Among 9 crystals of space group Pm, I looked for one with a transverse speed of sound of 1.61 km/s, within 0.05 km/s, calculating one at a time with MACE-MPA-0 in MACE. Here is the mean nearest-neighbour distance for each candidate, taken from earlier calculations:

| candidate | mean nearest-neighbour distance (Å) |
|---|---|
| Ni6IrRuSi8 | 2.310 |
| Fe3Pt5 | 2.640 |
| Co3Ni3Pd2 | 2.508 |
| GaIn3SbAs2P | 2.572 |
| CoNiPt2Si4 | 2.325 |
| NiCu3Ag2Sn2 | 2.693 |
| Pd4Si3Ge | 2.472 |
| Al3P2N | 2.109 |
| CoPd2PtSi4 | 2.372 |

Among crystals of space group Pm, a larger mean nearest-neighbour distance has mostly gone with a lower transverse speed of sound in earlier results. That steered which candidate I picked next.

First up was Ni6IrRuSi8, with a result of 3.22 km/s.

To bring the value down, I chose NiCu3Ag2Sn2, with a larger mean nearest-neighbour distance of 2.693 Å, and it gave 1.63 km/s.

That matches the target of 1.61 km/s, so the search among the crystals ended here after two runs.